The search looked for a band gap of 0.984 eV, within 0.200 eV, among 10 crystals that contain tin. Each candidate was calculated in turn in GPAW 26.7.0 at the HSE06@PBE level. Before these calculations, all structures had been relaxed with PBE. Below, the already known mean atomic mass is listed for every candidate.

```
candidate,structure,mean atomic mass (u)
ZrHf2SnSe8,P1,99.9
SnSiO4,I4_1md,35.1
GeSnSe2,Cm,87.3
Sr2HfSnO6,P4/m,56.8
Ge2SnN4,Cc,45.7
HfSnS4,Imma,70.9
Si4GeSn2CO16,C2,28.8
ZrSnO4,Pc,45.7
Si2Sn,I-4m2,58.3
SnSiO4,P6_3,35.1
```

The choice of candidates followed earlier results for crystals that contain tin, in which a higher mean atomic mass mostly came with a smaller band gap.

The calculation for GeSnSe2, the starting candidate, gave 0.273 eV. Since the value fell short of the target, the next candidate was HfSnS4, with a lower mean atomic mass of 70.9 u. Its result was 1.080 eV. The crystal therefore met the requirement, and the search stopped here.